## Screening crystals with the bcc structure for a target Fermi velocity

One of 15 crystals with the bcc structure is wanted whose Fermi velocity is 7.2 ×10⁵ m/s within 0.4 ×10⁵ m/s. The Fermi velocity comes from rSCAN runs in VASP, one crystal per run. Previous calculations provide the mean nearest-neighbour distance for each candidate, shown in the table.

```
candidate  mean nearest-neighbour distance (Å)
Na                                        3.68
Ti                                        2.81
Ta                                        2.86
Sb                                        3.27
Mo                                        2.73
Li                                        3.02
Pt                                        2.72
Nb                                        2.87
Ni                                        2.39
Bi                                        3.44
Zr                                        3.09
Ag                                        2.83
In                                        3.25
Fe                                        2.47
Au                                        2.84
```

In earlier results for crystals with the bcc structure, mean nearest-neighbour distances and Fermi velocities mostly rise together: a larger mean nearest-neighbour distance, a higher Fermi velocity. The selection follows this trend.

The first candidate is Ag, with a Fermi velocity of 14.4 ×10⁵ m/s. The result is above the target. We move to a smaller mean nearest-neighbour distance and take Fe (2.47 Å), which gives 4.4 ×10⁵ m/s. The linear estimate is a mean nearest-neighbour distance of about 2.57 Å. Of the remaining candidates, Pt comes closest with 2.72 Å, and it gives 7.2 ×10⁵ m/s. This crystal matches the target value 7.2 ×10⁵ m/s, so the search stops after three runs.